Calculations with HSE06 in VASP are used to identify which of 8 films with (100) faces that contain tin has an ionisation energy of 4.91 eV, to within 0.02 eV. They are done one candidate at a time. Structural relaxation was carried out beforehand, with r2SCAN.

The band gap of each candidate is known from earlier calculations and is listed in the following table.

| candidate | crystal structure | film | band gap (eV) |
|---|---|---|---|
| Si2Ge3Sn(100) | Pmn2_1 | 8.1 Å, H-capped | 1.84 |
| SiSn(100) | Imm2 | 8.4 Å, H-capped | 1.74 |
| SnPb2Se3(100) | Immm | 8.5 Å | 1.46 |
| SnPbTeS(100) | Pmmn | 8.7 Å | 0.98 |
| Sn3TeSe2(100) | Immm | 8.7 Å | 0.95 |
| SnPb2Te2Se(100) | Imm2 | 8.9 Å | 1.03 |
| Sn4PbTe4Se(100) | I4/mmm | 8.8 Å | 0.86 |
| SnPbTeSe(100) | P4/nmm | 6.6 Å | 0.69 |

Earlier results for films with (100) faces that contain tin show that those with a larger band gap mostly have a higher ionisation energy. This guides the choice of the next candidate.

We begin with SnPbTeSe(100), which gives 4.50 eV. The value is below the target, which points to a larger band gap. Accordingly, SiSn(100) (band gap 1.74 eV) is calculated and gives 4.90 eV. This crystal is therefore the one that was sought, and the search ends here.